## Finding the biaxial strain in the (110) plane that gives NiSi2 (fluorite) a chosen Fermi velocity

For NiSi2 (fluorite), we look for the biaxial strain in the (110) plane that gives a Fermi velocity of 6.51 ×10⁵ m/s (within 0.01 ×10⁵ m/s). Calculations with PBEsol in GPAW 26.7.0 will tell us. Runs are possible at 0, +1, +2 and +3 %, and at no other setting.

Run one, at 0 %, gives 6.57 ×10⁵ m/s. We started at the extreme setting. The value was too high. So we can only move in one direction, and +1 % comes next. It gives 6.51 ×10⁵ m/s. The result lies within the tolerance. The search is over after two runs.